The question here is simple: which strain along [110] under uniaxial stress gives Ni3Si (Cu3Au type) a mean nearest-neighbour distance of 2.446 Å, to within 0.004 Å? We answer it step by step with PBEsol calculations in SIESTA. We are limited to a fixed set of settings here, namely -2.4, -1.6, -0.8 and 0 %, so no other values can be chosen.

We begin at 0 %, which gives 2.453 Å. With the value currently too high, we can use the fact that stretching a crystal usually moves its atoms apart. This points us to -0.8 %, which gives 2.434 Å. Neither -0.8 % nor 0 % gives a result within the tolerance, even though the target of 2.446 Å lies between them and they are adjacent settings. The closest result is 2.453 Å, from 0 %. If we join the two results with a straight line, the target is reached at about -0.29 %.